### Determination of the pressure that yields a target band gap in CuI (wurtzite)

For CuI (wurtzite), the pressure is sought that yields a band gap of 1.11 eV, with a tolerance of 0.03 eV. Answers are obtained from PBEsol calculations carried out with the unnamed plane-wave code. The set of settings at which runs were possible comprises -2, -1, 0, 0.3, 0.7, 1.5, 3, 5, 7.5 and 10 GPa and no others.

The first run, at 0 GPa, gives 1.22 eV. This value is too high, and since a single run does not indicate the direction of change, a second run is made at 3 GPa. It gives 1.38 eV. A linear estimate from the last two runs gives about -2.06 GPa. The nearest setting that can be used is -2 GPa, yielding 1.09 eV. The result agrees with the target of 1.11 eV within the tolerance, which concludes the search.